This search looks for the strain along [111] under uniaxial stress that brings the band gap of TiNiGe (half-Heusler) to 0.593 eV, with a tolerance of 0.004 eV, using PBEsol calculations run in VASP. Only the settings 0, +0.8, +1.6 and +2.4 % were available for the runs.

The first run, at +2.4 %, gives 0.563 eV. Since the value from the first run is too low and that run already used the end of the range, every remaining candidate lies on one side. The next candidate, +0.8 %, gives 0.619 eV.

A straight line through the last two runs reaches the target at about +1.54 %. The nearest available setting is +1.6 %, which gives 0.591 eV. This lies within the tolerance, which completes the search.